This search concerned the biaxial strain in the (100) plane needed for MgCoO2 (Cm) to reach a mean nearest-neighbour distance of 1.987 Å, within 0.001 Å. The mean nearest-neighbour distance was calculated with MACE-MPA-0, using MACE. The calculations were restricted to the settings -1, -0.5, 0, +0.5 and +1 %, and no other values were accessible.

A first run was made at +0.5 % and gave 1.995 Å. The value so far was too high. Since stretching a crystal usually moves its atoms apart, the next run used -0.5 %, which gave 1.990 Å.

A straight line through the last two runs reached the target at about -1.10 %. The nearest available setting was -1 %, which gave 1.987 Å. This was within the tolerance, and the search ended there.